A band gap of 3.549 eV, within 0.100 eV, is the target for a search among 8 crystals with the cubic perovskite structure. Each candidate is calculated in turn with LAK in VASP. The crystal structures had been relaxed beforehand with r2SCAN.

Known values of mean atomic mass for all candidates are given in the following table.

```json
[
  {"candidate": "NaNbO3", "mean atomic mass (u)": 33},
  {"candidate": "LaAgO3", "mean atomic mass (u)": 59},
  {"candidate": "NaNiF3", "mean atomic mass (u)": 28},
  {"candidate": "RbNiF3", "mean atomic mass (u)": 40},
  {"candidate": "KNiF3", "mean atomic mass (u)": 31},
  {"candidate": "SrSnO3", "mean atomic mass (u)": 51},
  {"candidate": "TiBiO3", "mean atomic mass (u)": 61},
  {"candidate": "CsNiF3", "mean atomic mass (u)": 50}
]
```

Earlier results for crystals with the cubic perovskite structure show that those with a higher mean atomic mass mostly have a smaller band gap. For crystals with the cubic perovskite structure, this is used to guide the choice.

The search starts with LaAgO3, which gives 0.000 eV. As the last value lies below the target, NaNiF3, with a lower mean atomic mass of 28 u, follows. It yields 3.676 eV. A straight line through the last two results puts the target at a mean atomic mass of about 29 u. Of the remaining candidates, KNiF3 comes nearest (31 u) and gives 3.610 eV. The target of 3.549 eV is met, so this is the crystal that was looked for.